## Finding the share of Lu replaced by Y that gives LuNiSb (half-Heusler) a chosen mean nearest-neighbour distance

The goal is the share of Lu replaced by Y at which LuNiSb (half-Heusler) has a mean nearest-neighbour distance of 2.7007 Å, to within 0.0020 Å. Each run uses PBEsol in VASP 6.6.1. Only 0, 25, 50, 75 and 100 % are open to calculation.

Start at 50 %. This gives 2.6929 Å.
The result lies below the target. Which way to move is not yet clear, so a second run follows at 100 %. It gives 2.7158 Å.
A straight line through the last two results points to 67 %. The nearest setting we can use is 75 %. It gives 2.6998 Å.
This meets the target, 2.7007 Å, within the tolerance. The search took three runs.